Calculations with PET-MAD-S 1.6 in UPET are used to find out at which biaxial strain in the (0001) plane the density of ScInAg2O4 (P-3m1) equals 6.311 g/cm³, within 0.010 g/cm³. Only the following settings are available for runs: -1, 0, +1 and +2 %.

We begin at 0 % and obtain 6.400 g/cm³. Because stretching a crystal usually lowers its density, a result that is too high points toward +2 %. Running at +2 %, we obtain 6.214 g/cm³. If the value changes linearly, the target lies at about +1.0 %. So we take +1 %, the nearest setting, and find 6.306 g/cm³. We have reached the target of 6.311 g/cm³ within the tolerance, which ends the search.